The aim is to find the strain along [110] under uniaxial stress at which the volume per atom of Cd4SeS3 (P-43m) reaches 25.48 Å³, within 0.01 Å³. Calculations with PET-OMAD-S in UPET answer this. Only the settings -2, -1, 0, +1 and +2 % were available for the runs.

Run one is at +2 %, with a result of 25.67 Å³. The result so far is too high. It is known that stretching a crystal usually gives it more volume. The next run therefore uses +1 %. It gives 25.61 Å³. By a linear estimate, the target lies at roughly -1.2 %. The run is made at -1 %, the nearest available setting. It returns 25.48 Å³. This value meets the target of 25.48 Å³ within the tolerance. The search is complete.